The aim was a volume per atom of 13.2 Å³ for TaNbO5 (P2_1/m), with a tolerance of 0.1 Å³, reached by varying the biaxial strain in the (001) plane. All runs were done in UPET at the PET-MAD-S 1.6 level. Runs were available for -4.5, -3, -1.5 and 0 %, and only for these.

Starting at 0 %, the calculation returned 13.9 Å³. The result up to this point was too high, and stretching a crystal usually gives it more volume. The search accordingly moved to -1.5 %, where the value was 13.7 Å³. A straight line through the last two runs reached the target at about -5.2 %. The nearest available setting was -4.5 %, which gave 13.2 Å³. The result lay within the tolerance of the target, so no further runs were made.